Looking through crystals that contain aluminium for a target effective hole mass

To find, among 9 crystals that contain aluminium, the one with an effective hole mass of 0.198 mₑ, within 0.040 mₑ, I calculated the candidates one by one using PBEsol in the unnamed code. For each candidate, the minimum direct gap is known from earlier calculations. Here they are:

| candidate | minimum direct gap (eV) |
|---|---|
| Al3As2P (Cmc2_1) | 1.911 |
| Al2S3 (Cc) | 2.842 |
| ScAl2GaO6 (P-3m1) | 3.388 |
| ZrAl2O5 (Cmcm) | 4.941 |
| Al2Ga4As3P3 (Pm) | 1.174 |
| Al2Ga3InAs6 (P31m) | 0.409 |
| YScAl2O6 (Imm2) | 3.866 |
| AlGaAsP (Cm) | 1.542 |
| SrZrAl2O6 (P4/mmm) | 2.318 |

Among crystals that contain aluminium, a larger minimum direct gap has mostly gone with a larger effective hole mass in earlier results, which helped decide which candidate to try.

To begin with I took ZrAl2O5, which gave 1.126 mₑ. Since the result was above the target, I moved to SrZrAl2O6, with a smaller minimum direct gap of 2.318 eV, and got 0.781 mₑ. Being too high, the result pointed to a crystal with a smaller minimum direct gap. That was Al2Ga3InAs6, at 0.409 eV, with a result of 0.112 mₑ. On a straight line through the previous two points the target falls at a minimum direct gap of about 0.654 eV. Taking the nearest candidate left, Al2Ga4As3P3 (1.174 eV), gave 0.172 mₑ. That matches 0.198 mₑ, so this crystal is the one the search was after.